Selecting a crystal by density among crystals that contain hafnium

Which of 11 crystals that contain hafnium has a density of 7.5 g/cm³, within 0.2 g/cm³? The density is calculated with PBE in VASP, one candidate at a time.

The mean atomic mass of each candidate is already known and is listed below.

\begin{tabular}{lr}
\hline
candidate & mean atomic mass (u) \\
\hline
HfCl2F2 (Cmmm) & 57.48 \\
HfB5 (F-43m) & 38.76 \\
Hf3H2 (P-3m1) & 107.50 \\
YHf (Fd-3m) & 133.70 \\
HfSbH5 (R-3m) & 43.61 \\
HfSiO4 (I-42m) & 45.10 \\
HfN (P4/mmm) & 96.25 \\
Hf4Cl (P6/mmm) & 149.88 \\
Ce2HfO6 (P-3m1) & 61.64 \\
HfN (P-3m1) & 96.25 \\
HfSiO4 (P2/c) & 45.10 \\
\hline
\end{tabular}

In earlier results for crystals that contain hafnium, crystals with a higher mean atomic mass mostly show a higher density, and the candidates are chosen accordingly.

Hf3H2 is the first candidate. Its density is 12.9 g/cm³.

HfB5 follows, as its mean atomic mass of 38.76 u is lower and the last result was too high. The result is 7.4 g/cm³.

That value lies within the tolerance, and the search among crystals ends here after two runs.